## The biaxial strain in the (10-10) plane at which InN (wurtzite) reaches a given volume per atom

Task: find the biaxial strain in the (10-10) plane at which InN (wurtzite) has a volume per atom of 15.272 Å³, within 0.040 Å³. The runs use PBEsol in VASP 6.6.1. We can run the calculation at -4.5, -3, -1.5 and 0 % only.

We begin at 0 % and get 15.498 Å³.
So far the value is too high. Since stretching a crystal usually gives it more volume, we move to -3 %. The result is 14.995 Å³.
A linear estimate from the last two runs gives about -1.3 %. The closest setting we can use is -1.5 %. The result is 15.245 Å³.
This meets the target 15.272 Å³. No further runs are needed.